The search covers 9 crystals that contain selenium. Goal: a band gap of 2.4 eV, within 0.1 eV. Each candidate is run separately with HSE06 in VASP. Geometries were taken from r2SCAN relaxations done before these calculations. Candidates with their known mean atomic mass:

| candidate | mean atomic mass (u) |
|---|---|
| MgAg2SnSe4 (I-4) | 84.33 |
| Mg2TeSe (P3m1) | 63.80 |
| Zn4CdSe2S3 (R3m) | 62.81 |
| Mg2SeS (Ima2) | 39.91 |
| Cu3AsSe4 (Pc) | 72.68 |
| Hg4TeSe3 (Cmmm) | 145.86 |
| SnSeS (C2) | 76.58 |
| MgZn2SeS2 (P3m1) | 49.69 |
| Pb4Se3S (R-3m) | 137.22 |

The choice rests on earlier results for crystals that contain selenium. There, the band gap is mostly smaller where the mean atomic mass is higher.

1. The first candidate is Pb4Se3S. Its band gap comes out as 0.8 eV.
2. Too low. A crystal with a lower mean atomic mass comes next: SnSeS, at 76.58 u. It gives 2.5 eV.

That matches 2.4 eV within the tolerance, so this is the crystal.